Sought: a crystal among 12 crystals of space group Pm whose volume per atom is 26.241 Å³, within 0.700 Å³. The volume per atom is obtained with PBE in VASP 6.6.1, for one candidate at a time.

Known values of the mean atomic mass for the candidates are given in the following table.

```
candidate     mean atomic mass (u)
Ga2In2As3P                    78.1
Zn4TeSe2S                     72.4
ZrTi3Al3Ga                    48.2
Ca7Mn4Ga13                    58.6
MgCdSn2O4                     54.8
Ta3Nb2VN6                     72.0
KNaH2S2                       21.4
Sr2CaMgC4O12                  24.0
Zn2CdCoO4                     45.8
Hf4TeS3O20                    44.9
Cd4TeSe2S                     95.9
Hg4TeSe2S                    140.0
```

For crystals of space group Pm, earlier results indicate that the mean atomic mass and the volume per atom mostly rise together. Candidates were therefore chosen on this basis.

The first candidate is Cd4TeSe2S, and its volume per atom comes out as 30.359 Å³. Since the value is too high, a candidate with a lower mean atomic mass is chosen. Ga2In2As3P (78.1 u) gives 25.796 Å³. The target 26.241 Å³ is thereby met, so this crystal was taken as the one looked for.